**Finding the share of Sb replaced by Bi that gives V3Sb2 (R-3m) a chosen formation energy**

In this search, the setting that changes is the share of Sb replaced by Bi, and the goal is a formation energy of -0.2080 eV/atom for V3Sb2 (R-3m), within 0.0200 eV/atom. All runs use PET-MAD-S 1.6 in UPET 0.3.1. It helps to keep in mind that the calculations cover just 0, 25, 50, 75 and 100 %, and nothing beyond these settings.

A first calculation at 75 % yields 0.0483 eV/atom. That is too high, and a single run does not show which way to move, so a second run is made at 25 %. It gives -0.1152 eV/atom. The result has moved toward the target but has not reached it, so we continue to 0 % and get -0.2048 eV/atom. That result lies within the tolerance, and the search ends here, after three runs.